# Finding the biaxial strain in the (001) plane that gives CsPbCl3 (cubic perovskite) a chosen density

We seek the biaxial strain in the (001) plane at which CsPbCl3 (cubic perovskite) has a density of 4.095 g/cm³, within 0.007 g/cm³. The calculations use r2SCAN in VASP 6.6.1. The available settings are -1, -0.5, 0, +0.5 and +1 %. No others can be used.

We start at 0 %. The result is 4.073 g/cm³. The value so far is too low. We know that stretching a crystal usually lowers its density. The next setting is therefore -1 %. It gives 4.144 g/cm³. Draw a straight line through the last two points. It meets the target near -0.31 %. At -0.5 %, the closest setting, we get 4.108 g/cm³. The target 4.095 g/cm³ lies between the results for -0.5 % and 0 %. No setting exists between these two. Neither result is within the tolerance. The best available is -0.5 %, giving 4.108 g/cm³. A line through both results meets the target at roughly -0.31 %.